Locating the share of Si replaced by As at which WSi2 (I4/mmm) reaches a target lattice parameter a

Search over share of Si replaced by As for WSi2 (I4/mmm). Goal: lattice parameter a 3.2067 Å ± 0.0020 Å. Each run uses MACE-MPA-0 in MACE 0.3.16. The available settings are limited to 0, 5.56, 10 and 25 %.

At 25 % the result is 3.2550 Å. Run one sat at the edge of the available settings and came out too high. With one side left to search, 5.56 % is next. Result: 3.2172 Å. By a linear estimate the target lies at about 0.2 %. The next run is at the nearest available setting, 0 %: 3.2078 Å. The result lies within tolerance. Total: three runs.